At which biaxial strain in the (010) plane does the density of W3MoSe4S4 (Pmm2) reach 8.007 g/cm³, within 0.030 g/cm³? Calculations with PBE+D3(BJ) in VASP answer this. Only the values -2, -1, 0, +1 and +2 % can be sampled in the calculations.

The first run, at 0 %, gives 8.137 g/cm³. The last value was too high. It is known that stretching a crystal usually lowers its density. This points to +2 % as the next setting. The run gave 7.876 g/cm³. A straight line through the last two runs reaches the target at about +1.0 %. The nearest available setting is +1 %, which gives 8.005 g/cm³. This meets the target of 8.007 g/cm³ within the tolerance. The search ends.